Among 12 crystals of space group Pmc2_1, one with a formation energy of -0.3621 eV/atom within 0.0200 eV/atom is sought. Candidates are calculated one after the other with r2SCAN using VASP 6.6.1.

Values of the mean nearest-neighbour distance, obtained in earlier calculations, are available for all candidates and are given below.

| candidate | mean nearest-neighbour distance (Å) |
|---|---|
| TiWSi2 | 2.481 |
| NbWSi2 | 2.514 |
| HfWO5 | 1.847 |
| Pt2MoSi3 | 2.436 |
| VPt2Si3 | 2.430 |
| ZrNiSi2 | 2.442 |
| GaAlAs2 | 2.452 |
| TaPt2Si3 | 2.456 |
| Pt4Si3Ge | 2.429 |
| GaInSbP | 2.490 |
| PdIrSi2 | 2.414 |
| NbPt2Si3 | 2.455 |

Among crystals of space group Pmc2_1, a larger mean nearest-neighbour distance has generally been found to accompany a higher formation energy in earlier results. The selection of candidates is guided accordingly.

For VPt2Si3, the first crystal considered, the formation energy comes out as -0.6302 eV/atom.

To raise the result, a candidate with a larger mean nearest-neighbour distance is selected, namely NbWSi2 (2.514 Å). It yields -0.2576 eV/atom.

Drawing a straight line through the two most recent results, the target corresponds to a mean nearest-neighbour distance of roughly 2.490 Å. Among the candidates left, GaInSbP, with 2.490 Å, lies closest, and its calculation gives -0.2995 eV/atom.

The result is above the target, which points to a crystal with a smaller mean nearest-neighbour distance. For TiWSi2, with a mean nearest-neighbour distance of 2.481 Å, the value obtained is -0.3638 eV/atom.

As this value is within the tolerance of the target, the search is concluded, and this crystal is the one sought.